Which strain along [100] under uniaxial stress gives ZnCdSn2Sb4 (I-4) a mean nearest-neighbour distance of 2.751 Å, within 0.001 Å? This is determined with PBE in VASP 6.6.1. No settings other than -3, -2, -1 and 0 % are available for runs.

First run at 0 %: 2.755 Å.
So far the result is too high, and because stretching a crystal usually moves its atoms apart, the search moves to -1 %: 2.751 Å.
The result is within the tolerance, and the search stops.